## Matching a target lattice parameter a in Zn3CdSeS3 (R3m) through the share of Zn replaced by Mg

At what share of Zn replaced by Mg does Zn3CdSeS3 (R3m) get a lattice parameter a of 7.84 Å, within 0.02 Å? Calculations with PBEsol in VASP 6.6.1 answer that. Runs were only possible at 0, 33.3, 66.7 and 100 %, so the answer is limited to those points.

First try: 33.3 %, which gives 7.94 Å. That is too high, and one run doesn't show which way to go, so the second run is at 100 %. It gives 8.15 Å. A straight line through the last two runs reaches the target at about 2 %. The nearest available setting is 0 %, which gives 7.85 Å. This one is within tolerance: 7.85 Å at 0 %. That makes three runs in all.